Adjusting pressure to reach a chosen lattice parameter c in NbCl3O (P4_2/mnm)

For NbCl3O (P4_2/mnm), I searched for the pressure that brings the lattice parameter c to 3.780 Å ± 0.002 Å. All runs used PET-OMAD-S+D3(BJ) in UPET. The available settings are limited to 0, 1.5, 3 and 4.5 GPa, and I have no runs at any other value.

I started at 1.5 GPa and obtained 3.767 Å. The value so far is too low. Since pressure usually shortens the lattice parameters, I moved to 0 GPa, which gave 3.781 Å. The result lies within the tolerance of the target, so no further runs are needed. The exact target of 3.780 Å corresponds to roughly 0.11 GPa, interpolated between the runs.